Which of 8 crystals of four elements has a Debye temperature of 483.62 K, within 10.00 K? The Debye temperature is calculated with r2SCAN in the unnamed code, one candidate at a time.

Known mean atomic masses of the candidates:

```
candidate     structure  mean atomic mass (u)
MgZr4ZnO10         Amm2                    38
Ga2Ag2TeSe3        Fmm2                    90
GaInAsN      I2_12_12_1                    68
SrMnTeO6           P312                    41
TiMnCo4Sn2       P4/mmm                    72
Al3AsPN            P3m1                    33
MgCd3Se2S2         P3m1                    73
CaHf2PbO6        P4/mmm                    70
```

Among crystals of four elements, a higher mean atomic mass has mostly gone with a lower Debye temperature in earlier results, and the choice follows this. The search starts with GaInAsN, which gives 344.91 K. The result falls short, so the search moves to a lower mean atomic mass: SrMnTeO6 (41 u) yields 456.54 K. The last two results, on a straight line, call for a mean atomic mass near 34 u. Al3AsPN comes closest with 33 u and gives 484.35 K. This is the crystal the search was for, and no further candidate is checked.